## Matching a wanted formation energy within crystals that contain lithium

PBE calculations in VASP, one candidate at a time, seek a formation energy of −0.985 eV/atom (within 0.060 eV/atom) among 10 crystals that contain lithium. Each candidate's mean atomic mass is known beforehand and listed below.

| candidate | structure | mean atomic mass (u) |
|---|---|---|
| LiZnN | half-Heusler | 28.8 |
| Li4ZrS3O | Cmc2_1 | 25.7 |
| LiRu2W | Heusler | 98.2 |
| Li2BiSbO6 | R3 | 44.1 |
| LiTlSnP2 | P-4m2 | 78.4 |
| LiLaSO | P4/nmm | 48.5 |
| BaLi2SnSe4 | P-42c | 73.2 |
| LiPd3 | Cu3Au type | 81.5 |
| LiCdAg2 | Heusler | 83.8 |
| Li4TlCo | Fmmm | 48.5 |

In earlier results for crystals that contain lithium, the formation energy is mostly higher where the mean atomic mass is higher. Candidates are chosen accordingly. For LiLaSO, the first candidate, the formation energy is −2.495 eV/atom. This is too low, so a crystal with a higher mean atomic mass comes next: LiRu2W, with 98.2 u. It gives −0.048 eV/atom. A straight line through the last two points calls for a mean atomic mass of about 79.2 u. LiTlSnP2, whose mean atomic mass is 78.4 u, comes nearest and gives −0.110 eV/atom. Too high. Next is BaLi2SnSe4, whose mean atomic mass is lower at 73.2 u, giving −1.026 eV/atom. The result is within the tolerance, and this crystal is the one sought.